The band gap of 16 crystals of space group Cm is calculated one by one with PBEsol (GPAW) until one reaches 2.01 eV within 0.10 eV. Before the runs, all structures had been relaxed with PBE.

Listed below: candidates and mean atomic mass (known beforehand).

| candidate | mean atomic mass (u) |
|---|---|
| Ge2BiSbSe5 | 96.8 |
| Ga7InAs3P5 | 61.4 |
| Sc2AlGaN4 | 30.3 |
| Zn2Al3InO8 | 32.5 |
| YScGa2N4 | 41.2 |
| InTlBi2F8 | 74.1 |
| Zn2Al3GaO8 | 29.2 |
| Ni2PI | 68.8 |
| ScAlGaInSe6 | 73.0 |
| Zn3Hg2Te2Se2S | 104.3 |
| TaNb2P2C | 73.5 |
| Al8GaInAs10 | 57.5 |
| AlGa2InSe6 | 75.5 |
| Sc2Al3GaN6 | 27.1 |
| Al3GaO6 | 24.7 |
| Al3Ga2SbP4 | 46.6 |

Guide for the search: in earlier results for crystals of space group Cm, band gap mostly falls as mean atomic mass rises, a higher mean atomic mass going with a smaller band gap.

ScAlGaInSe6 first. Result 0.54 eV.

To bring the result up, YScGa2N4 is calculated next, with a lower mean atomic mass of 41.2 u. It gives 1.27 eV.

This is too low, so the next candidate has a lower mean atomic mass: Al3GaO6, with 24.7 u. It gives 3.57 eV.

A line through the last two points gives mean atomic mass near 35.9 u. Zn2Al3InO8, at 32.5 u, is nearest. Result 2.03 eV.

Accepted as the crystal looked for. Total: four runs.